### Work function of films that contain magnesium: search for a set value

We seek, among 12 films that contain magnesium, one whose work function is 5.5 eV within 0.1 eV, calculating the work function of one candidate at a time with PBEsol in SIESTA. Earlier calculations give the following values of mean nearest-neighbour distance for the candidates.

| candidate | crystal structure | film | mean nearest-neighbour distance (Å) |
|---|---|---|---|
| Mg2AgAu(0001) | – | 8 Å, Ag at the surface | 2.69 |
| Mg3Sn(0001) | – | 13 Å, Mg at the surface | 3.10 |
| Li4MgAg2Pb(110) | – | 9 Å, Mg at the surface | 2.76 |
| LiMgSn(110) | half-Heusler | 4.5 Å | 2.87 |
| MgCu2O3(010) | Pmmn | 9.3 Å | 1.98 |
| Mg7Ag2Au3(0001) | – | 13 Å, Ag at the surface | 2.68 |
| Ba2Mg(101) | I4/mcm | 11.2 Å | 3.56 |
| MgZn3O4(010) | Amm2 | 3.9 Å | 1.92 |
| Mg3Zn2Cd(001) | – | 14 Å, Cd at the surface | 2.77 |
| MgCd2O3(10-10) | P-3m1 | 11.2 Å | 2.15 |
| MgNiTe4(001) | P2_1/c | 13.4 Å | 2.62 |
| MgScAg2(110) | – | 10 Å, Mg at the surface | 2.85 |

Among films that contain magnesium, a larger mean nearest-neighbour distance has mostly gone with a smaller work function in earlier results. The choice of candidate follows this trend.

Run 1, Mg3Sn(0001): 3.3 eV.

The result falls short of the target. Next: MgCu2O3(010), whose mean nearest-neighbour distance is smaller (1.98 Å). Result: 5.5 eV.

This crystal is the one sought, and the search ends.